Among 11 films that contain germanium, we look for a work function of 4.58 eV, within 0.05 eV. The work function of each candidate is calculated in turn, with PBE in CP2K. The table below lists the mean nearest-neighbour distance of each candidate, taken from earlier calculations.

```
candidate        crystal structure                    film  mean nearest-neighbour distance (Å)
WSiGe(100)                    I4mm                   9.8 Å                                2.610
Hf2Ge(101)                       –  8 Å, Hf at the surface                                2.753
NiPdGe2(100)                     –  9 Å, Ni at the surface                                2.428
LaPtGe(110)                 I4_1md                   7.6 Å                                2.688
CaSiGe(11-20)                  R3m                   5.9 Å                                2.641
TiSiGe(001)                   C2/c                  10.9 Å                                2.572
PdIrGe(100)                 P4/nmm                   5.8 Å                                2.496
NiRuGe2(100)                Pmn2_1                   9.4 Å                                2.407
TiGeSb(100)                      –  7 Å, Sb at the surface                                2.704
Ti2Ge2BiSb(100)                  –  7 Å, Bi at the surface                                2.720
AlCo2Ge(110)                     –  8 Å, Ge at the surface                                2.446
```

Earlier results for films that contain germanium show that those with a larger mean nearest-neighbour distance mostly have a smaller work function. We use this to guide the choice.

Our first calculation is for CaSiGe(11-20), with a result of 3.66 eV. The result is below the target, so the next candidate should have a smaller mean nearest-neighbour distance. We take NiPdGe2(100), whose mean nearest-neighbour distance is 2.428 Å, and get 4.39 eV. To bring the result up, we pick a crystal with a smaller mean nearest-neighbour distance, namely NiRuGe2(100) at 2.407 Å. The calculation gives 4.56 eV. So this crystal fits the target within the tolerance, and we stop here.